**Screening crystals that contain oxygen for a desired c-axis lattice thermal conductivity at 300 K**

Calculations with PET-OMat-S in UPET are used to find, among 12 crystals that contain oxygen, a crystal with a c-axis lattice thermal conductivity at 300 K of 7.83 W/(m K), within 0.50 W/(m K). The candidates are treated one at a time.

The following table lists the transverse speed of sound of the candidates, taken from earlier calculations.

```
candidate,transverse speed of sound (km/s)
GaInO3 (P6_3/mmc),3.36
LaScO3 (P-6m2),2.89
ZrO2 (P4_2/nmc),3.14
Mg3Zn2O5 (R-3m),4.13
AlGaIn2O6 (P-6m2),3.65
CaAs2O6 (P-31m),3.72
SiO2 (P3_221),4.18
SiO2 (rutile),6.89
Al2CO (R-3m),5.95
MgSiO3 (R3c),5.92
La2O3 (P-3m1),2.36
LuBO3 (R-3c),3.15
```

For crystals that contain oxygen, previous results suggest that the transverse speed of sound and the c-axis lattice thermal conductivity at 300 K tend to rise together: those with a higher transverse speed of sound mostly have a higher c-axis lattice thermal conductivity at 300 K. This serves as a guide in the present search.

Starting with CaAs2O6, the calculated c-axis lattice thermal conductivity at 300 K is 5.54 W/(m K).

The result is below the target, which points to a crystal with a higher transverse speed of sound. For Mg3Zn2O5, with a transverse speed of sound of 4.13 km/s, the value obtained is 4.77 W/(m K).

This departs from the rule of thumb: the result for Mg3Zn2O5 lies further from the target, so factors other than the transverse speed of sound must also play a part. To raise the result, a candidate with a higher transverse speed of sound is selected, namely SiO2 (P3_221) (4.18 km/s). It yields 7.96 W/(m K).

This crystal is therefore the one that was sought, and the search ends after three runs.